The question addressed here is what biaxial strain in the (11-20) plane gives La2O3 (P-3m1) a mean nearest-neighbour distance of 2.4019 Å, to within 0.0010 Å. Each step is a calculation with LDA, carried out in CP2K. The available settings are limited to -2, -1, 0, +1 and +2 %.

The search begins at -2 %, which yields 2.3923 Å.

The value so far is too low. Since stretching a crystal usually moves its atoms apart, the next run used 0 %, which gave 2.4128 Å.

Drawing a straight line through the last two results puts the target near -1.1 %. At -1 %, the nearest setting available, the value is 2.4025 Å.

This meets the target within the tolerance, and the search finished after three runs.